A crystal with a density of states near the Fermi level of 0.46 states/eV per atom, within 0.02 states/eV per atom, is sought among 9 crystals that contain calcium. One candidate at a time is calculated with TPSS in VASP. The structures were not relaxed with the method used here but with PBE. The table gives the known mean atomic mass for every candidate.

```
candidate          structure  mean atomic mass (u)
CaAl2GeC                P3m1                    36
SrCaFe2O6             P4/mmm                    34
CaZrSi2Pb2              Imm2                   100
CaSiGe                   R3m                    47
CaZrSi2Sn2              Imm2                    71
Ba2CaOsO6              Fm-3m                    60
CaOsS3                I4/mcm                    65
CaOsS3      cubic perovskite                    65
CaSn                    Cmcm                    79
```

Among crystals that contain calcium, a higher mean atomic mass mostly goes with a higher density of states near the Fermi level. This is known from earlier results. We use it to choose the next candidate.

Starting with CaAl2GeC, the result is 0.20 states/eV per atom. The result is below the target. A higher mean atomic mass is chosen next: CaOsS3 (I4/mcm), with 65 u, which gives 0.45 states/eV per atom. This crystal meets the target within the tolerance. The search is complete.